This section searches 10 point defects in crystals that contain antimony for a change in volume per atom of −1.72 % within 0.10 %, calculating one candidate at a time with rev-vdW-DF2 in Quantum ESPRESSO 7.5. Earlier calculations provide the distance to the site's neighbours for all candidates. These values are collected below.

```
candidate    crystal structure                      defect  mean distance to neighbours (Å)
Ge2Sb2Te5                P-3m1                       5% As                           2.8841
Ge2BiSbTe5                 R3m                      25% Cu                           2.5373
YGe2SbTe5                 P3m1  Zn-doped, cell of 36 atoms                           3.1448
GeSb2Te2S2                 R3m  Pb-doped, cell of 28 atoms                           3.0457
SbI3                       R-3  Se-doped, cell of 32 atoms                           2.6415
GeBiSbSe4                  R3m  Pb-doped, cell of 28 atoms                           3.0051
GeSb2Te2Se2                R3m  Bi-doped, cell of 28 atoms                           3.0053
GeBi2Sb2Te7               P3m1   I-doped, cell of 36 atoms                           3.2950
GaGe2SbTe5                P3m1                      25% In                           3.0265
Sb2Te2Se                   R3m  Pb-doped, cell of 35 atoms                           3.1376
```

For point defects in crystals that contain antimony, previous calculations indicate that the change in volume per atom is mostly larger where the distance to the site's neighbours is larger. The candidates are selected on this basis.

Starting with I-doped GeBi2Sb2Te7, one obtains 1.10 %. Since the value is too high, the search moves to a smaller distance to the site's neighbours and takes Ge2Sb2Te5 with 5% As (2.8841 Å), which yields −2.22 %. By a linear estimate, the target corresponds to a distance to the site's neighbours of about 2.9460 Å. The candidate nearest to this, Pb-doped GeBiSbSe4 at 3.0051 Å, yields −0.74 %. No match was found. The distance to the site's neighbours of the wanted crystal should fall between 2.8841 Å and 3.0051 Å, judging by the results so far and the guiding rule, and no candidate left untried lies in that interval. Among the crystals computed in three runs, Ge2Sb2Te5 with 5% As came closest, with −2.22 %.